## Tuning the lattice parameter c of InAuO (P-42m) by pressure

At which pressure does the lattice parameter c of InAuO (P-42m) come to 9.0979 Å, within 0.0200 Å? I used SevenNet-l3i5 calculations in SevenNet 0.13.0 to find out. My runs can be set up at 0, 2, 4 and 6 GPa and nowhere else.

A first calculation at 0 GPa gives 9.3154 Å. So far the value is too high. Since pressure usually shortens the lattice parameters, I moved to 2 GPa, which gives 9.0877 Å. The result meets the target of 9.0979 Å within the tolerance, so the search ends after two runs. Interpolated between the runs, the value of exactly 9.0979 Å lies at about 1.91 GPa.